Among 11 crystals that contain palladium, the workflow seeks one with a formation energy within 0.030 eV/atom of -0.174 eV/atom, calculating the formation energy with PBE in VASP for one candidate at a time. From earlier calculations, the candidates have the following values of volume per atom:

```
candidate     structure  volume per atom (Å³)
Ni2PdPt            P2/m                  13.5
NiPdSi2            P2_1                  13.1
Pd2Pt2Te2SeS       P3m1                  20.2
PdRuSiGe           P4mm                  14.4
Fe2CoNiPd2         Amm2                  12.9
CoPd              Fd-3m                  13.4
Pr2MnPd7P3        I-4m2                  17.6
La7Pd3           P6_3mc                  30.9
MnCoPd3Pt3         Pmm2                  14.8
ZnCd2Ag4Pd         R-3m                  17.8
Ba2Pd4SbAsP2       I4mm                  22.9
```

Earlier results for crystals that contain palladium indicate that those with a larger volume per atom mostly have a lower formation energy, and the search uses this. Run 1: La7Pd3, giving -0.517 eV/atom. The result lies below the target, so the search moves to a smaller volume per atom. Pd2Pt2Te2SeS, at 20.2 Å³, gives -0.191 eV/atom. This crystal is the match, found after two runs.